The aim here is to find the biaxial strain in the (100) plane at which Ti2AlCo2Ir (Amm2) has a volume per atom of 13.632 Å³, to within 0.010 Å³. The runs were done with PET-OMat-S in UPET. Calculations are available only at the following settings: -0.75, 0, +0.75 and +1.5 %.

Starting from 0 %, the first result is 13.556 Å³. The value so far is too low. Since stretching a crystal usually gives it more volume, the next setting to try is +1.5 %, which gives 13.709 Å³.

A straight-line estimate through the last two runs lands at about +0.75 %. Since +0.75 % is the nearest available setting, that was run next, giving 13.631 Å³. That meets the target within the tolerance, which ends the search after three runs.